This search looks for a crystal among 17 crystals of space group I-42m whose minimum direct gap comes to 1.93 eV, to within 0.10 eV. Each is calculated in turn with PBEsol in GPAW 26.7.0.

Formation energy of the candidates, from earlier calculations:

| candidate | formation energy (eV/atom) |
|---|---|
| HfTiGe2O8 | -2.3510 |
| KNa2PS4 | -0.9425 |
| BaSrZr2O6 | -3.3752 |
| Cd4Te3Se | -0.4212 |
| Li3SbS4 | -0.8493 |
| CaCu2SnSe4 | -0.6114 |
| AlCd2CuTe4 | -0.3276 |
| B4Sb2AsP | 0.1431 |
| TiZnCu2Se4 | -0.5510 |
| TiCu4S4 | -0.6518 |
| MgZn2CdS4 | -0.9165 |
| ZrHf2TiO8 | -3.4133 |
| SrAl2SnO6 | -2.5190 |
| Zn2InCuS4 | -0.6720 |
| GaCd2CuS4 | -0.6076 |
| Zn2GaCuS4 | -0.7197 |
| KLaTi2O6 | -3.0945 |

Among crystals of space group I-42m, earlier results link a higher formation energy to a smaller minimum direct gap in most cases. The search uses this to pick the next candidate.

TiCu4S4 is run first and gives 1.73 eV. This lies below the target. A crystal with a lower formation energy is tried next: MgZn2CdS4, at -0.9165 eV/atom. The result is 1.99 eV. This crystal is the one the search was looking for.